The aim is to find the thickness of a film with (100) faces at which the work function of Ge3C (P-4m2) reaches 4.59 eV, within 0.02 eV. This is determined with PBEsol calculations in GPAW. Runs are available at 5.4, 9.1, 12.7 and 16.3 Å and at no intermediate or further settings.

The first calculation is done at 16.3 Å and gives 4.40 eV. The first run used a setting at one end of the available range, and the result was too low. Only settings on one side are therefore left, and 12.7 Å was run next. It gave 4.44 eV. Continuing in the same direction to 9.1 Å gives 4.60 eV, as the previous step was too short. This is sufficiently close to the target of 4.59 eV, so the search ends after three runs.

The runs described above are listed in the following table in order of execution.

<table>
<tr><th>thickness (Å)</th><th>work function (eV)</th></tr>
<tr><td>16.3</td><td>4.40</td></tr>
<tr><td>12.7</td><td>4.44</td></tr>
<tr><td>9.1</td><td>4.60</td></tr>
</table>